A mean nearest-neighbour distance of 2.38 Å, within 0.03 Å, was sought among 10 crystals of space group P4mm by calculating one candidate at a time with MACE-MPA-0 in MACE. For all candidates, the mean atomic mass is known in advance, as listed below.

| candidate | mean atomic mass (u) |
|---|---|
| Au3Pt3W2 | 193.0 |
| LaLuCu2Te2O2 | 91.0 |
| Cd2Co3Ni3C2 | 60.2 |
| LiZnFe2As2 | 55.6 |
| ZrFeBC | 42.5 |
| Nb3Mo3C4 | 61.5 |
| TiZnNiCu | 58.9 |
| BaZrTiSnO6 | 49.1 |
| CoPdSiGe | 66.5 |
| CuPtRuMo9 | 101.9 |

Earlier results for crystals of space group P4mm show that those with a higher mean atomic mass mostly have a larger mean nearest-neighbour distance. This relation was used to guide the choice of candidates. A value of 2.12 Å was obtained for the first candidate, Nb3Mo3C4. As the value fell short of the target, CuPtRuMo9, whose mean atomic mass is higher at 101.9 u, was calculated next and gave 2.75 Å. The two most recent results, joined by a straight line, point to a mean atomic mass of roughly 78.2 u. CoPdSiGe, with 66.5 u, is the nearest remaining candidate, and its calculation gave 2.39 Å. Since the result corresponds to the target of 2.38 Å, this crystal was taken as the one sought.